This search looks for the thickness of a film with (001) faces at which the work function of MoGe2 (Pnma) comes to 3.707 eV, to within 0.005 eV. PW91 calculations, run in SIESTA 5.4.2. Geometry came from a prior PBEsol relaxation. Only 4.3, 8.5, 12.8 and 17.1 Å are open for calculation.

First run at 17.1 Å gives 3.698 eV.

Run one sat at the edge of the available settings and came out too low. With one side left to search, 8.5 Å is next. Result: 3.728 eV.

The target lies between the results at 8.5 Å and 17.1 Å. Next run at 12.8 Å: 3.710 eV.

Done: 3.710 eV at 12.8 Å. Three runs in all.